### A search of crystals that contain sodium for a specified formation energy

Which of 11 crystals that contain sodium has a formation energy of -0.44 eV/atom, within 0.09 eV/atom? We calculated the formation energy with PET-MAD-S 1.6+D3(BJ) in UPET 0.3.1, one candidate at a time. Values of the volume per atom from earlier calculations are collected for all candidates in the following table.

<table>
<tr><th>candidate</th><th>structure</th><th>volume per atom (Å³)</th></tr>
<tr><td>NaLiSb2F12</td><td>R-3m</td><td>16.117</td></tr>
<tr><td>NaBiS2</td><td>Cmmm</td><td>23.323</td></tr>
<tr><td>NaBiTe2</td><td>P3m1</td><td>40.074</td></tr>
<tr><td>CsNa2ScF6</td><td>I4/m</td><td>18.136</td></tr>
<tr><td>NaAsF4</td><td>R-3m</td><td>12.445</td></tr>
<tr><td>NaBiSe2</td><td>P3m1</td><td>32.670</td></tr>
<tr><td>RbNa3H4</td><td>Pm-3m</td><td>17.749</td></tr>
<tr><td>Na3LiS4</td><td>P-3m1</td><td>19.849</td></tr>
<tr><td>Na8SeS3</td><td>Pm-3m</td><td>22.988</td></tr>
<tr><td>NaLiSe</td><td>P4/nmm</td><td>21.011</td></tr>
<tr><td>NaBrF</td><td>I4/mmm</td><td>18.810</td></tr>
</table>

Among crystals that contain sodium, a larger volume per atom has mostly been found together with a higher formation energy in earlier results, and the selection of candidates was guided accordingly.

We began with CsNa2ScF6, for which the formation energy is -3.37 eV/atom. Since the result is too low, NaBiTe2, whose volume per atom is larger at 40.074 Å³, was calculated next, giving -0.46 eV/atom. This crystal thus satisfies the target of -0.44 eV/atom within the tolerance and is the one sought.